What share of Co replaced by Pt gives Co (fcc) the wanted maximum instantaneous d-shell moment

Aim of these runs: find the share of Co replaced by Pt at which the maximum instantaneous d-shell moment of Co (fcc) comes to 2.02 μB within 0.02 μB. Method: PBEsol+DMFT, program: w2dynamics. I did not relax the structures with the method used for these numbers. They were relaxed with r2SCAN first. The calculations assume a paramagnet at 600 K. I can only run the calculations at 0, 12.5, 50 and 87.5 %.

First run at 12.5 %: 1.72 μB. Too low, and the direction is unknown after one run. Second run at 50 %: 1.85 μB. From a straight line through the last two runs the target should lie at about 99 %. At 87.5 %, the closest I can use, I get 2.02 μB. This is close enough to 2.02 μB, and the search ends.

All runs described above are listed below in the order I made them.

```
share replaced (%),max. instantaneous moment of a d shell (μB)
12.5,1.72
50,1.85
87.5,2.02
```